For CaO (rock salt), the task is to tune the biaxial strain in the (001) plane until the mean nearest-neighbour distance is 2.387 Å, within 0.002 Å. Each setting is calculated with PBE in GPAW 26.7.0. The calculations can be done at 0, +1.2, +2.4 and +3.6 % and at no other settings.

At 0 %, the starting point, the result is 2.419 Å. The first run already used the setting at the end of the range, and its value came out too high. Only settings on one side remain, so the next run used +2.4 %, which gave 2.388 Å. We stop here. At +2.4 % the result is 2.388 Å, close enough to 2.387 Å, and two runs were needed.